The search described below seeks the thickness of a film with (110) faces at which HfNiSi (half-Heusler) has a surface energy of 2.219 J/m², within 0.001 J/m², with every run done with PET-OMat-S in UPET. Runs are available at 4, 6.1, 8.1 and 10.1 Å and at no other settings, which means the setting in question can only be one of these.

The initial run is made at 4 Å and gives 2.070 J/m². With the first run placed at an extreme setting and its result too low, the remaining choices all lay on one side of it. The search therefore continued with 8.1 Å, and the result there was 2.219 J/m². This lies within the tolerance, so the search ends here after two runs.